At which number of layers does the band gap of In2SeS (P3m1) reach 1.31 eV, within 0.04 eV? We answer this with revPBE+D3(BJ) calculations in GPAW 26.7.0. The crystal structures were relaxed beforehand with PBE+D3(BJ). Runs are possible only at 1, 2, 3 and 4 layers.

The search begins at 3 layers, which gives 1.02 eV. The value is too low, and the direction is not yet known. A run at 2 layers gives 1.29 eV. The result meets the target of 1.31 eV within the tolerance. The search ends after two runs.